Tuning the band gap of BeO (wurtzite) by biaxial strain in the (0001) plane

To find the biaxial strain in the (0001) plane at which the band gap of BeO (wurtzite) comes to 6.95 eV within 0.04 eV, we ran PBE calculations in VASP. Calculations could be set up at 0, +1.2, +2.4 and +3.6 % and at no other settings.

The search began at 0 %. The result was 7.43 eV.

After the first run at the end of the range gave too high a value, the only settings left were on one side of it. We ran +2.4 % next. The result was 6.94 eV. That result met the target of 6.95 eV, and no further runs were made.